# Searching crystals that contain titanium for the desired Young's modulus

This section follows a search through 14 crystals that contain titanium for a Young's modulus of 250.54 GPa, with a tolerance of 6.00 GPa, where each candidate was calculated in turn with PET-OMat-S in UPET. Known from earlier work, the formation energy of each candidate appears in the table below.

| candidate | structure | formation energy (eV/atom) |
|---|---|---|
| Ti2V2Si3Sn | Pm | -0.358 |
| TiNi6Si4 | P-6m2 | -0.596 |
| Ti3WSi8 | Cm | -0.414 |
| Ti3W5 | R32 | 0.043 |
| Ti2AlCu | I4/mmm | -0.242 |
| Ti4Nb4C5 | Cm | -0.666 |
| HfTiV2Si8 | Cm | -0.407 |
| Ti6CrGeC4 | P-6m2 | -0.692 |
| Ti2NbMoSi4 | Pmm2 | -0.377 |
| Ti2Al3RhRu4 | P4mm | -0.784 |
| TiMoSi3Ge | Amm2 | -0.363 |
| ZrTi5N6 | C2/m | -1.759 |
| TiCrSiC3 | P3m1 | 0.089 |
| Li4ZrTi3 | I4mm | 0.105 |

For crystals that contain titanium, previous results indicate that the Young's modulus is mostly lower when the formation energy is higher, and the search made use of this.

TiCrSiC3 is taken first, and its Young's modulus comes to 165.93 GPa. To raise the value, the search moves to a lower formation energy and takes HfTiV2Si8 (-0.407 eV/atom), which gives 214.46 GPa. A linear estimate from the two latest results places the target near a formation energy of -0.776 eV/atom, so Ti2Al3RhRu4, whose formation energy of -0.784 eV/atom is the closest among those remaining, is next. It gives 255.59 GPa. This is the crystal the search was looking for, so no further candidates were examined.